The aim is to identify which of 9 crystals of four elements has a minimum optical phonon frequency of 123 cm⁻¹, within 6 cm⁻¹. The minimum optical phonon frequency is calculated for one candidate at a time, using PET-OMat-S+D3(BJ) in UPET 0.3.1. The mean nearest-neighbour distance of each candidate is known from earlier calculations and is listed below.

```
candidate,mean nearest-neighbour distance (Å)
Al4Sb2AsP (I-42m),2.472
YGa2InN4 (I-4),2.032
V2Sn2SeS7 (P3m1),2.477
YScIn2N4 (P4mm),2.260
Li2ZrSeO6 (R3),1.871
W4TeSe6S (Cm),2.519
Ba2TiSnO6 (Fm-3m),2.180
Bi2Sb2Te3Se3 (Pm),2.905
AlGaB2N4 (Cm),1.666
```

Earlier results for crystals of four elements show that those with a larger mean nearest-neighbour distance mostly have a lower minimum optical phonon frequency. This relation is used to guide the choice of candidates.

For V2Sn2SeS7, the first crystal considered, the calculation gives 20 cm⁻¹.

The value lies below the target. The search therefore moves to YGa2InN4, whose mean nearest-neighbour distance of 2.032 Å is smaller, and obtains 140 cm⁻¹.

The straight line through the two latest results reaches the target at a mean nearest-neighbour distance near 2.095 Å. Ba2TiSnO6, whose mean nearest-neighbour distance of 2.180 Å is the closest among those left, gives 122 cm⁻¹.

With this result the search is complete after three runs. The crystal matches 123 cm⁻¹ within the tolerance.